### Searching crystals that contain hafnium for a given formation energy

Out of 12 crystals that contain hafnium, we want the one with a formation energy of −3.2466 eV/atom, give or take 0.1000 eV/atom. Each candidate gets its own MACE-MPA-0 run in MACE 0.3.16. We don't have to calculate the mean atomic mass. It's already known for every candidate:

```
candidate	mean atomic mass (u)
ZrHfTi2N4 (P4mm)	53
NaLaZrHfO6 (I-4)	53
ZrHfMo4N6 (P3m1)	61
Zr2HfMoN4 (Cm)	64
ZrHfTiSiO8 (I-4m2)	39
HfSi2SnO8 (Imm2)	40
ZrHfTi2N4 (P4/mmm)	53
Hf2SiN4 (Cc)	63
Zr2HfNbO8 (Pmm2)	48
HfSn2O6 (P-3m1)	57
Hf3Ta3C4 (P3m1)	113
ZrHfAs4 (Pmn2_1)	95
```

For crystals that contain hafnium, a higher mean atomic mass mostly goes with a higher formation energy. That is what earlier results show. So it guides our choice. For HfSi2SnO8, the formation energy is −2.6269 eV/atom. That's our starting point. Too high. So next we want a lower mean atomic mass. That's ZrHfTiSiO8, at 39 u. It gives −3.3138 eV/atom. That matches −3.2466 eV/atom. This is the one. It took two runs.